The study searches 11 crystals that contain potassium for one with a band gap of 2.450 eV, within 0.200 eV. We compute the band gap for one candidate after another, using rSCAN in GPAW. We take the crystal structures as relaxed with r2SCAN and do not relax them again.

We start from the mean atomic mass, which the table gives for each candidate.

\begin{tabular}{lrr}
\hline
candidate & structure & mean atomic mass (u) \\
\hline
K2CuSbBr6 & Fm-3m & 74 \\
KSnSb & P6\_3mc & 93 \\
K2Se & antifluorite & 52 \\
CsKGe2I6 & R3m & 108 \\
K2CdCl4 & I4/mmm & 47 \\
CsKF2 & P4/mmm & 53 \\
K3SbCl6 & Fm-3m & 45 \\
RbKSnI6 & Pc & 112 \\
RbKSe3 & Cmc2\_1 & 72 \\
K3ScCl6 & Fm-3m & 37 \\
KBrO3 & R3m & 33 \\
\hline
\end{tabular}

The choice follows a trend in earlier results for crystals that contain potassium: a higher mean atomic mass usually comes with a smaller band gap. We begin with KSnSb, which gives 0.498 eV. The result falls short of the target. We therefore pick RbKSe3, whose mean atomic mass is lower at 72 u, and obtain 0.980 eV. Since the value lies below the target, we choose a lower mean atomic mass and calculate K2Se (52 u), which gives 2.467 eV. This crystal is the one the search looks for, so it ends here.